### GaAlP2 (Cm): choice of biaxial strain in the (010) plane for a target mean nearest-neighbour distance

For GaAlP2 (Cm), the biaxial strain in the (010) plane is varied until the mean nearest-neighbour distance comes within 0.002 Å of 2.429 Å. All runs use GFN1-xTB in tblite. Only 0, +1, +2 and +3 % can be used as settings.

First run: 2.404 Å at 0 %. The value so far is too low. It is known that stretching a crystal usually moves its atoms apart. The next setting is therefore +1 %. It gives 2.415 Å.

The last two points, joined by a straight line, meet the target at about +2.3 %. The closest setting on offer is +2 %. There the value is 2.423 Å. A straight line through the last two runs reaches the target at about +2.7 %. The nearest available setting is +3 %. It gives 2.432 Å. The search ends without a match. The target of 2.429 Å falls between the results for the neighbouring settings +2 % and +3 %. Neither result is within the tolerance. The best is +3 %, with 2.432 Å. A straight line between them would reach the target at about +2.7 %.